Which biaxial strain in the (11-20) plane gives ScAlN2 (R-3m) the wanted band gap

To find the biaxial strain in the (11-20) plane at which the band gap of ScAlN2 (R-3m) is 0.730 eV, within 0.005 eV, I ran a series of calculations with PBE in FLEUR. Runs are possible only at -1, 0, +1 and +2 %, so that is the set of settings to choose from.

The first setting was 0 %, with a result of 0.786 eV. Since the result was too high and one point alone gives no direction, I added a run at +1 %, which came out at 0.814 eV. Since the last step made things worse, I went to -1 % on the other side instead, where the result was 0.727 eV. Since this lies within the tolerance, the search was complete after three runs.